## Finding the share of Se replaced by S that gives WMoSe4 (single layer) a chosen lattice parameter b

Which share of Se replaced by S gives WMoSe4 (single layer) a lattice parameter b of 5.439 Å, within 0.010 Å? To find out, we calculate the lattice parameter b with PBEsol in Quantum ESPRESSO at several settings. Only the settings 0, 37.5, 62.5, 75 and 100 % are open to calculation, and no values in between can be tried.

Our first calculation is made at 62.5 %. It gives 5.520 Å. We are above the target, and one run cannot show the way. A second run, at 100 %, gives 5.442 Å. That is close enough to the target of 5.439 Å, so we stop.